This entry records a search among 14 crystals that contain hafnium for one with a band gap of 3.4 eV, to within 0.2 eV. Candidates are calculated one after another using r2SCAN in VASP.

The candidates and their known values of the mean atomic mass are listed below.

| candidate | structure | mean atomic mass (u) |
|---|---|---|
| HfTa2SiC2 | P-3m1 | 99 |
| HfTiSi2O8 | P3 | 34 |
| HfO2 | Fd-3m | 70 |
| HfTiGe2O8 | C2/m | 42 |
| LuHfNO2 | Pmma | 80 |
| Hf2NbWC4 | C2/m | 85 |
| Hf2WGeO8 | P2 | 62 |
| Hf3Nb5C2N6 | Amm2 | 69 |
| Hf2SiSnO8 | Pm | 53 |
| HfTiTa2Si4 | R3m | 88 |
| Hf2N2O | Cc | 80 |
| Zr3HfC2N2 | Cmmm | 63 |
| HfTiTa2Si4 | Pmm2 | 88 |
| ZrHf3Se8 | P-42m | 105 |

Earlier results for crystals that contain hafnium show that those with a higher mean atomic mass mostly have a smaller band gap. This trend guides the choice of candidates here.

First, HfTiSi2O8 was calculated, giving 4.7 eV.

The value lies above the target. The next calculation was for Hf2SiSnO8, which has a higher mean atomic mass (53 u), and the result was 3.5 eV.

The result matches the target of 3.4 eV, so this is the crystal that was looked for. The search took two runs.